Goal: a shear modulus of 66 GPa (tolerance 2 GPa) among 15 crystals of space group Pmmm. Method: SevenNet-l3i5 in SevenNet 0.13.0, one candidate per run.

The table below gives the volume per atom of each candidate, taken from earlier calculations.

| candidate | volume per atom (Å³) |
|---|---|
| FeNiPt2 | 13.63 |
| Zn4Cu2AuRh | 14.15 |
| ZrTi3Si4 | 15.66 |
| Al4CoNi2Cu | 12.23 |
| Al8Co3Ni5 | 11.96 |
| Na3InO2 | 17.60 |
| MnFeNiPt | 12.68 |
| ZrTi2WO8 | 11.85 |
| HfSi2PbO8 | 11.00 |
| CoCuRu2 | 12.62 |
| Ti2TaNbAl12 | 15.96 |
| MnFe2Co5Pt4 | 12.67 |
| MnFeCo2Ni2Pd2 | 12.41 |
| MnFeNi2 | 11.26 |
| FeNiPdPt | 13.73 |

Among crystals of space group Pmmm, earlier results indicate that a larger volume per atom usually comes with a lower shear modulus. This tells me which candidate to try.

My first calculation was for MnFeNiPt. It gave 55 GPa. Since the value falls short of the target, I took Al8Co3Ni5, whose volume per atom is smaller at 11.96 Å³. The result was 53 GPa. Contrary to the rule of thumb, Al8Co3Ni5 lies further from the target. The volume per atom is evidently not all that counts, and I went on with further candidates. To bring the value up, I picked MnFeNi2, with a smaller volume per atom (11.26 Å³), and got 64 GPa. This crystal is the one I was looking for.